Goal: a formation energy of −2.687 eV/atom, to within 0.060 eV/atom. The candidates are 13 crystals that contain caesium. PBE+U calculations in VASP are run for one at a time. The mean atomic mass of each candidate is already known:

```
candidate     structure  mean atomic mass (u)
CsMnZn3F9         P-6c2                  39.6
CsGaFeF6           Imma                  41.4
Cs2TlNiF6         Fm-3m                  64.3
Cs2CrAg2O4         C2/m                  66.4
Cs4FeO3             P-1                  79.4
Cs4CrO4            C2/c                  72.0
Cs2ZnCo2O4         C2/c                  57.0
CsRbMnO2     P2_12_12_1                  61.1
Cs2Fe2As2O9         P-1                  44.8
Cs4MnFe3F12        R-3m                  49.1
CsSc2CrF10         Pmma                  33.2
Cs2LaV2O7           P-1                  51.6
Cs3TmFe2O6         Pnnm                  64.6
```

For crystals that contain caesium, earlier results help. When the mean atomic mass is higher, the formation energy is mostly higher as well. The choice follows this trend.

For Cs2Fe2As2O9, the first candidate, the calculation gives −1.879 eV/atom. Above target, so the search turns to a lower mean atomic mass. CsMnZn3F9 has 39.6 u and gives −2.730 eV/atom. That is close enough to −2.687 eV/atom. The search ends after two runs.